Which of 11 crystals of space group P4/nmm has a volume per atom of 24.91 Å³, within 0.60 Å³? The volume per atom is calculated with PBEsol in VASP 6.6.1, one candidate at a time. For every candidate, the mean atomic mass is known in advance:

```
candidate	mean atomic mass (u)
Pb2SeS	131.36
LaZnSb2	111.95
NaLiS	20.66
ZrTiAg	82.32
CaFeAsF	47.46
BaAgSeF	85.79
CsKAgSbCl6	61.43
ZrTaC2	74.05
CoNi	58.81
NiRuSi4	45.35
YAuSb2	132.35
```

In earlier results for crystals of space group P4/nmm, crystals with a higher mean atomic mass mostly show a larger volume per atom, and the candidates are chosen accordingly.

The search begins with Pb2SeS, which gives 27.11 Å³. Since the result is too high, BaAgSeF is chosen for its lower mean atomic mass (85.79 u). It gives 21.45 Å³. From a linear estimate through the last two results, the target lies near a mean atomic mass of 113.65 u. The closest remaining candidate is LaZnSb2, at 111.95 u, giving 25.15 Å³. This is within the tolerance of the target, so this crystal is the one sought.